The biaxial strain in the (001) plane is sought at which C (diamond) has a band gap of 3.89 eV within 0.01 eV. Each run is a PBE calculation in ABINIT 10.8.3. Calculations are available only at -2.25, -1.5, -0.75 and 0 %.

First run: 0 %, with 4.17 eV.

Since the first run, at an extreme setting, came out too high, only the settings on one side remain. Setting -1.5 % follows and gives 3.99 eV.

The last two runs, joined by a straight line, reach the target at about -2.33 %. The run at -2.25 %, the nearest setting, yields 3.89 eV.

The target 3.89 eV is met within the tolerance, which ends the search after three runs.